We search for the pressure that gives Ag5AsBr2 (R-3m) a volume per atom of 21.972 Å³ within 0.030 Å³. The volume per atom is calculated with PBEsol in the unnamed plane-wave code. Only the settings 0, 0.5, 1 and 1.5 GPa are available for calculation.

A first calculation at 0 GPa gives 22.223 Å³. The search has so far given a value that is too high. We used the fact that pressure lowers the volume per atom to choose the next setting. That setting is 0.5 GPa. The result is 21.987 Å³. The deviation from 21.972 Å³ is within the tolerance. In total, the search took two runs.